Screening crystals of space group Fm-3m for a specified density

To find which of 13 crystals of space group Fm-3m reaches a density of 4.02 g/cm³ within 0.30 g/cm³, the density is calculated for one candidate after another with PBE in VASP 6.6.1.

The mean atomic mass of each candidate is already known and is listed below.

```
candidate  mean atomic mass (u)
HoO3                      53.23
Ti8H                      42.66
AuGe7                     88.17
La2RuP6                   62.75
WB12                      24.12
Li7Sb                     21.29
CuH3                      16.64
K3Eu                      67.31
Ni3O                      48.02
SnS7                      42.89
Re3F                     144.41
Ba2MgWO6                  57.88
V3F                       42.96
```

The choice follows a trend seen in earlier results for crystals of space group Fm-3m: where the mean atomic mass is higher, the density is mostly higher. Run 1 is Ti8H. Its density is 4.55 g/cm³. The result exceeds the target. Next is a crystal with a lower mean atomic mass, WB12 (24.12 u), which gives 3.90 g/cm³. This crystal meets the criterion, so no further candidates are checked.